The task was to find which of 12 crystals that contain carbon has a maximum zone-centre phonon frequency without LO shift of 1379 cm⁻¹, within 80 cm⁻¹. The maximum zone-centre phonon frequency without LO shift was calculated for one candidate at a time with rVV10 in the unnamed code. From earlier calculations, the volume per atom was available for every candidate:

```
candidate        structure  volume per atom (Å³)
H3C4N                  P-1                   9.7
H4CN2O            P2_12_12                   8.4
CuH12C4N20F2          P4nc                   9.1
H3SeC4              P2_1/c                  12.0
C4S3Cl4                P-1                  20.3
PbH22C16Br6N2F2        P-1                  12.4
H2C7S6                 P-1                  15.2
C5Cl4               P2_1/c                  17.8
SiPbTeC                R3m                  27.4
PbH9C3I             P2_1/m                  13.0
H3C8NOF2            P2_1/c                  10.1
PH20C20S12O4F6         P-1                  11.7
```

For crystals that contain carbon, earlier results indicated that the maximum zone-centre phonon frequency without LO shift was mostly lower where the volume per atom was larger. The search made use of this.

PbH22C16Br6N2F2 was calculated first. Its maximum zone-centre phonon frequency without LO shift came out at 3178 cm⁻¹. Too high. The next candidate, C4S3Cl4, had a larger volume per atom (20.3 Å³) and gave 1376 cm⁻¹. The requirement was met, and no further crystals were examined.